### The mean nearest-neighbour distance of Al2PN (P-4m2) as a function of biaxial strain in the (110) plane: locating the target

The question for Al2PN (P-4m2) is at which biaxial strain in the (110) plane its mean nearest-neighbour distance reaches 2.081 Å, within 0.001 Å. We are answering it with PBE calculations in the unnamed code. The available settings are 0, +0.8, +1.6 and +2.4 %, and nothing in between can be run.

At 0 %, the starting point, the result is 2.075 Å. Our current value is too low, and stretching a crystal usually moves its atoms apart. That tells us which side to search, so the next setting was +1.6 %, giving 2.087 Å.

From the last two points, a straight line hits the target at roughly +0.80 %. The closest setting on offer is +0.8 %, with a result of 2.081 Å. This meets the target of 2.081 Å within the tolerance, and the search is finished.